At which pressure does the change in volume per atom of Pd3Se2 (R32) come to -2.049 %, within 0.300 %? I answered this with PBEsol calculations in the unnamed code. Runs can be done at 2.5, 5, 7.5 and 10 GPa and at no other setting.

At 5 GPa, the first run gave -4.078 %.

The value is too low, and one run alone does not show the direction. A second run at 10 GPa gave -7.352 %.

Following a straight line through the last two runs leads to about 1.9 GPa. The nearest available setting, 2.5 GPa, gave -2.177 %.

Since this lies within the tolerance, no further runs were needed. The search took three runs in total.